For ZrTi2Pb3O9 (Pm), the question is which strain along [001] under uniaxial stress gives a transverse strain of -0.40 %, to within 0.05 %. It is answered with PBEsol calculations in Quantum ESPRESSO 7.5. Only the following settings can be calculated: -1.6, -0.8, +0.8 and +1.6 %.

First run: -0.20 % at +0.8 %.

With the result too high and given that a crystal that is stretched in one direction usually shrinks across it, the search moves to +1.6 %: -0.42 %. The search ends at +1.6 %: -0.42 %, within tolerance, after two runs.